## Exercise: a search through crystals of four elements for a chosen volume per atom

We have 10 crystals of four elements and want the one with a volume per atom of 11.22 Å³, allowing 0.70 Å³. The volume per atom is calculated with PBEsol in VASP for one candidate at a time. Each candidate comes with a known mean atomic mass, shown in this table.

```
candidate             mean atomic mass (u)
Zn4Hg4Te5S3 (P3m1)                     112
ZrHf2TiN4 (Cmmm)                        69
Ba2LaAg3O6 (P4/mmm)                     69
ZnSn4Te4Se (R3m)                       113
Nb3Ni4WSi4 (Pm)                         67
CsYHgS3 (Cmcm)                          86
Mn2ReSnC (P4/mmm)                       85
Ga5InSb3P3 (Cm)                         77
TiV2RuO6 (R3)                           35
Cs4Sn3PbCl12 (Im-3m)                    76
```

We pick candidates with one trend in mind. In earlier results for crystals of four elements, a higher mean atomic mass mostly came with a larger volume per atom. We start with ZnSn4Te4Se. Its volume per atom is 28.43 Å³. That is too high, so the next candidate should have a lower mean atomic mass: ZrHf2TiN4, with 69 u. It gives 10.97 Å³. This is within the tolerance, so this crystal is the one we were looking for.